### Which of the crystals that contain oxygen has the wanted transverse speed of sound?

The task is to find, among 11 crystals that contain oxygen, a crystal whose transverse speed of sound is 3.6 km/s to within 0.1 km/s. I run SevenNet-0 calculations in SevenNet for one candidate after another. The mean atomic mass of each candidate is already known and is listed below.

| candidate | mean atomic mass (u) |
|---|---|
| Li2AlGaO4 (C2/m) | 21.8 |
| Sr2TiTaO6 (Fm-3m) | 50.0 |
| ZrNbPb2O6 (P4/mmm) | 69.5 |
| SrZrO3 (cubic perovskite) | 45.4 |
| K2Li8TaNbO10 (P1) | 25.8 |
| Ba3SiO (Pm-3m) | 91.2 |
| ZrHfSn2O6 (R3m) | 60.3 |
| BaSO4 (Cmcm) | 38.9 |
| Mg3ZnS2O2 (Cmmm) | 29.3 |
| Li2TaPO6 (R-3) | 32.2 |
| TaZnO3 (cubic perovskite) | 58.9 |

Within crystals that contain oxygen, the earlier data show that a higher mean atomic mass usually means a lower transverse speed of sound. This guides which crystal I look at next. My first calculation is for Ba3SiO, and it gives 1.8 km/s. Since the value is too low, I choose a crystal with a lower mean atomic mass, namely Sr2TiTaO6 at 50.0 u. Its result is 3.5 km/s. That matches the target of 3.6 km/s, and I stop after two runs.